## Search for the share of P replaced by As that gives LaP (rock salt) the wanted longitudinal speed of sound

Here the question is at what share of P replaced by As the longitudinal speed of sound of LaP (rock salt) comes to 4.815 km/s within 0.030 km/s, and it is answered by PBEsol calculations run in VASP. At 0, 25, 50, 75 and 100 %, and at no other setting, runs could be performed.

The search begins at 75 %, where the result is 4.658 km/s. This is below the target, and since a single run does not show which direction to take, a second run follows at 25 %, giving 4.956 km/s. A linear estimate from the last two points puts the target near 49 %, so the next run is at 50 %, the closest available setting. It yields 4.796 km/s. The result meets the target of 4.815 km/s within the tolerance, which ends the search.